### Selection of a crystal from crystals that contain fluorine by its Young's modulus

Among 10 crystals that contain fluorine, one with a Young's modulus of 58 GPa is sought. The tolerance is 4 GPa. Calculations use WC in SIESTA 5.4.2 and cover one candidate per run. Input data: the mean nearest-neighbour distance of each candidate, from earlier calculations.

| candidate | structure | mean nearest-neighbour distance (Å) |
|---|---|---|
| Al2InF9 | P-3m1 | 1.84 |
| Na2YTe2F | Cmmm | 2.71 |
| AlF3 | ReO3 type | 1.81 |
| CsKHfF6 | P3m1 | 2.19 |
| BaPbF6 | R-3m | 2.20 |
| CaCdPF | P4/nmm | 2.52 |
| CsHfTlF6 | P3m1 | 2.20 |
| HfVF6 | Fm-3m | 2.00 |
| Li2HfF6 | P-31m | 2.01 |
| Li2AgF3 | P6_3/mcm | 2.09 |

Guide for the search: earlier results for crystals that contain fluorine. In these, the Young's modulus is mostly lower where the mean nearest-neighbour distance is larger.

The first calculation is for CsKHfF6. The result is 28 GPa. Too low. The next pick is Li2HfF6, whose mean nearest-neighbour distance is smaller, at 2.01 Å. It gives 99 GPa. Linear estimate: mean nearest-neighbour distance of about 2.11 Å. Nearest remaining candidate: Li2AgF3, at 2.09 Å. Result: 59 GPa. This crystal is the one sought. The search ends after three runs.